# Controlling the mean nearest-neighbour distance of TiPt2Se4S2 (single layer) with the strain along a shortest lattice vector under uniaxial stress: a worked exercise

We want the strain along a shortest lattice vector under uniaxial stress at which TiPt2Se4S2 (single layer) has a mean nearest-neighbour distance of 2.4439 Å. A deviation of up to 0.0004 Å is acceptable. The calculations use r2SCAN in VASP 6.6.1. The calculations are limited to the settings -2, -1, 0, +1 and +2 %.

We begin at 0 %. The result is 2.4408 Å. Physics helps here: stretching a crystal usually moves its atoms apart. The current value is too low. So we move to +1 %. Its result is 2.4429 Å. We keep going in the same direction, to +2 %. The value there is 2.4448 Å. The results for +1 % and +2 % lie on either side of 2.4439 Å. These two settings are neighbours. Neither is within the tolerance. We therefore keep +2 %, whose result is 2.4448 Å. The target would be reached at about +1.5 % on a straight line between them.